### Finding a crystal with a given effective hole mass among sheets that contain sulfur

Using r2SCAN+D3(BJ) in GPAW, we look through 13 sheets that contain sulfur one by one for an effective hole mass of 0.609 mₑ, within 0.100 mₑ. Earlier calculations provide the band gap for every candidate, shown here.

```
candidate	form	band gap (eV)
ZrS2	2 layers	1.5
ZrHf3Se3S5	single layer	1.1
Ga4TeSeS2	2 layers	1.5
SiS2	3 layers	2.0
Ga2In2Se3S	single layer	2.2
W3SeS5	2 layers	1.3
GaSb3Te2SeS3	single layer	0.7
W4Se7S	single layer	1.7
SnS2	5 layers	1.8
Mo4Se7S	single layer	1.6
Ga4Se3S	2 layers	2.1
Hf2Se3S	3 layers	0.9
Hf3SeS5	2 layers	1.4
```

In earlier work on sheets that contain sulfur, the effective hole mass has generally been larger where the band gap is larger, so we pick candidates with that in mind. Starting with Ga4TeSeS2, the result is 0.217 mₑ. Since the value is too low, a crystal with a larger band gap comes next. That is Mo4Se7S, at 1.6 eV, and it yields 0.609 mₑ. The result meets the target of 0.609 mₑ, so this is the crystal we wanted.